At what share of Cd replaced by Mg does ZnCd4Se2S3 (Imm2) attain a volume per atom of 24.2 Å³, to within 0.1 Å³? Calculations with PET-OMat-S in UPET are used to answer this. Calculations are available only at the following settings: 0, 37.5, 50, 87.5 and 100 %.

A first calculation is made at 50 % and returns 25.0 Å³. The value is too high. Since one run alone does not indicate the direction, a further calculation is performed at 87.5 %. It yields 24.2 Å³. This is within the tolerance around the target, and no further runs are needed. The search required two runs in total.